### Tuning the mean nearest-neighbour distance of K3Sb2Cl9 (P321) by biaxial strain in the (0001) plane

I wanted to know at which biaxial strain in the (0001) plane the mean nearest-neighbour distance of K3Sb2Cl9 (P321) reaches 2.716 Å, within 0.001 Å. I answered this with calculations using PBEsol in VASP 6.6.1. My runs can be set up at -3, -1.5, 0, +1.5 and +3 % and nowhere else.

A first calculation at −1.5 % gives 2.710 Å.

So far the value is too low. Since stretching a crystal usually moves its atoms apart, I moved to 0 %, which gives 2.713 Å.

The linear estimate from the last two runs is about +1.5 %. I used +1.5 %, the nearest setting available, and it gives 2.716 Å.

The result meets the target of 2.716 Å within the tolerance, so the search ends after three runs.